Crystals with the zinc-blende structure: locating a crystal with a prescribed cohesive energy

We searched 10 crystals with the zinc-blende structure for a crystal whose cohesive energy equals 5.05 eV/atom to within 0.09 eV/atom, calculating one candidate at a time with AFQMC in the unnamed code with VASP 6.6.1.

Earlier calculations had given the mean nearest-neighbour distance of every candidate. These values are collected in the following table.

| candidate | mean nearest-neighbour distance (Å) |
|---|---|
| GaAs | 2.4481 |
| BeSe | 2.2230 |
| SiC | 1.8879 |
| PbTe | 3.1285 |
| BAs | 2.0689 |
| BP | 1.9624 |
| MgSe | 2.5672 |
| ZnTe | 2.6365 |
| GaP | 2.3542 |
| BeTe | 2.4375 |

The choice was guided by earlier results for crystals with the zinc-blende structure, in which a larger mean nearest-neighbour distance mostly went with a lower cohesive energy.

The initial candidate, GaAs, gave a cohesive energy of 3.39 eV/atom. The result was too low, so a crystal with a smaller mean nearest-neighbour distance was chosen next: SiC, with a mean nearest-neighbour distance of 1.8879 Å. It gave 6.47 eV/atom. According to a linear estimate, the target corresponded to a mean nearest-neighbour distance of about 2.1462 Å. The next candidate was BeSe (2.2230 Å), which gave 4.08 eV/atom. A straight line through the last two results placed the target at a mean nearest-neighbour distance of about 2.0870 Å. Of the remaining candidates, BAs came closest (2.0689 Å) and gave 4.63 eV/atom. The straight line through the previous two results reached the target at a mean nearest-neighbour distance of about 1.9512 Å. Among those left, BP was nearest, at 1.9624 Å, and its result was 5.26 eV/atom. No further candidate was calculated. Taken together, the results and the search rule indicated mean nearest-neighbour distance between 1.9624 Å and 2.0689 Å for the wanted crystal, yet no untried candidate had a value there. Of all the results, that of BP came closest, with 5.26 eV/atom.